Screening crystals of space group R3m for a target density

Which of 14 crystals of space group R3m has a density of 3.142 g/cm³, to within 0.300 g/cm³? The density is calculated with PET-OMat-S in UPET 0.3.1, one candidate at a time.

The mean atomic mass of each candidate is already known and is given in the table below.

| candidate | mean atomic mass (u) |
|---|---|
| Ta2NbMoC4 | 74.8 |
| La2CeIr9 | 179.0 |
| Ti2Ni2SiGe | 52.3 |
| BiAs | 142.0 |
| Al2Ga3SbAs4 | 68.5 |
| InNi2BiSb2 | 114.1 |
| AlIn6As2P5 | 72.9 |
| Si7Sn | 39.4 |
| BeGeP2 | 35.9 |
| Ti2AlPt2P | 90.6 |
| Ga3In4As6P | 82.1 |
| Al2B3As5 | 46.1 |
| ZnGeAsP | 61.0 |
| CoRu3Mo3 | 92.9 |

In earlier results for crystals of space group R3m, those with a higher mean atomic mass have mostly had a higher density, so we choose candidates with this in mind.

1. Starting with Al2B3As5, the calculation gives 4.348 g/cm³.
2. The result is above the target. The next candidate should have a lower mean atomic mass, and BeGeP2, at 35.9 u, gives 3.358 g/cm³.

That matches the target of 3.142 g/cm³, so this crystal is the one sought.